For Zr2Nb3C2N3 (Cm), the strain along [100] under uniaxial stress is sought at which the volume per atom equals 11.39 Å³ within a tolerance of 0.01 Å³. The calculations are done with PBEsol in the unnamed code. Calculations can be carried out only at the following settings: 0, +1.5, +3 and +4.5 %.

Starting at 0 %, the calculation gives 11.31 Å³. The result so far is too low, and since stretching a crystal usually gives it more volume, the setting +3 % is the appropriate next step. It gives 11.46 Å³. A linear estimate from the last two results places the target at about +1.6 %. The closest setting available, +1.5 %, gives 11.38 Å³. This result is acceptable within the tolerance, which ends the search.